The aim of this search is to find the biaxial strain in the (001) plane at which the volume per atom of SiGeSnN4 (P2_1/m) reaches 12.97 Å³, within 0.02 Å³. The question is answered with MACE-MPA-0+D3(BJ) calculations in MACE 0.3.16. It should be kept in mind that the runs are restricted to the settings -3, -2, -1 and 0 %.

At 0 %, the first run gives a value of 13.10 Å³. So far the value is too high. Since stretching a crystal usually gives it more volume, the next setting should lie on the side that corrects this, and -2 % was chosen. It gave 12.82 Å³. By a linear estimate from the two most recent runs, the target lies at about -0.9 %. The calculation at the nearest available setting, -1 %, gives 12.96 Å³. With this result the target of 12.97 Å³ is met within the tolerance, and the search ends.